The in-plane stress of HfPtS4 (P2/m) was to be brought to 1.540 GPa, within 0.200 GPa, by choice of the biaxial strain in the (100) plane. The runs used PBE+D3(BJ) in VASP. The set of settings was fixed in advance at -1.5, -0.75, +0.75 and +1.5 %, so runs could be made at these values only.

At -0.75 %, the first run gave -1.135 GPa. So far the value had been too low. It is known that more stretching needs more tensile stress. On that basis +0.75 % was chosen next, and it gave 1.090 GPa. The step had helped but fell short, and a run further on at +1.5 % gave 2.135 GPa. Neither +0.75 % nor +1.5 %, adjacent among the available settings, gave a result within the tolerance, although 1.540 GPa lay between their results. Interpolating linearly between the two suggested about +1.07 %. The better result came from +0.75 %, with 1.090 GPa.